Target: a density of 5.208 g/cm³ for NaLaTi2O6 (I-42m), within 0.010 g/cm³. The setting varied is pressure, and the density is calculated with PBEsol using VASP 6.6.1. Only the following settings can be checked: 0, 2, 4 and 8 GPa.

First, at 0 GPa: 5.156 g/cm³.

Current result: too low. It is known that pressure raises the density. That points to 2 GPa, which gives 5.212 g/cm³.

This lies within tolerance of the target of 5.208 g/cm³, and the search ends after two runs.

An exact value of 5.208 g/cm³ would correspond to roughly 1.86 GPa, interpolated between runs.